## Screening sheets that contain silicon for a target band gap

Among 9 sheets that contain silicon, we seek one with a band gap of 3.624 eV ± 0.050 eV, computing candidates in turn with LDA using SIESTA.

Earlier calculations give the mean nearest-neighbour distance of each candidate:

| candidate | form | mean nearest-neighbour distance (Å) |
|---|---|---|
| ZnSiCl6 | single layer | 2.2522 |
| ZrSiTe | single layer | 2.7545 |
| SiS2 | 2 layers | 2.3034 |
| HfSiTe | single layer | 2.7271 |
| Zn3SiPb2Cl18 | single layer | 2.3826 |
| Zn3Si2PbCl18 | single layer | 2.3167 |
| SiSnTe | single layer | 2.8837 |
| Cr2SiGeTe6 | 2 layers | 2.5519 |
| TiSiTe | single layer | 2.6384 |

Earlier results for sheets that contain silicon show that a larger mean nearest-neighbour distance mostly goes with a smaller band gap, which guides the choice.

1. First, HfSiTe is calculated: 0.000 eV.
2. The result falls short of the target. Next is ZnSiCl6, with a smaller mean nearest-neighbour distance of 2.2522 Å, which yields 3.645 eV.

This crystal meets the target of 3.624 eV, ending the search after two runs.